### Search among crystals that contain nitrogen for a given mean nearest-neighbour distance

The question is which of 11 crystals that contain nitrogen reaches a mean nearest-neighbour distance of 2.3023 Å, within 0.0100 Å. Candidates are calculated one after another using TM in VASP. For guidance, the known mean atomic mass of all candidates:

\begin{tabular}{lr}
\hline
candidate & mean atomic mass (u) \\
\hline
HfInN2 (P4/mmm) & 80.33 \\
Ta2NbVN4 (Pmm2) & 70.22 \\
TaV2N3 (R32) & 54.14 \\
YTaN2 (P6\_3/mmc) & 74.47 \\
Hf2N2O (I4/mmm) & 80.20 \\
ZrN (rock salt) & 52.62 \\
ScGa5N6 (P3m1) & 39.80 \\
TaNbN2 (Pmm2) & 75.47 \\
AlB2N3 (Imm2) & 15.10 \\
Ti4CN (Cmmm) & 36.25 \\
Y3CuN (Pm-3m) & 68.85 \\
\hline
\end{tabular}

Earlier results for crystals that contain nitrogen show that those with a higher mean atomic mass mostly have a larger mean nearest-neighbour distance. This guides the choice. First candidate: TaNbN2, with a mean nearest-neighbour distance of 2.2182 Å. That is below the target, so the next candidate should have a higher mean atomic mass: HfInN2, whose mean atomic mass is 80.33 u. It gives 2.2954 Å. This is the crystal sought, and the search ends.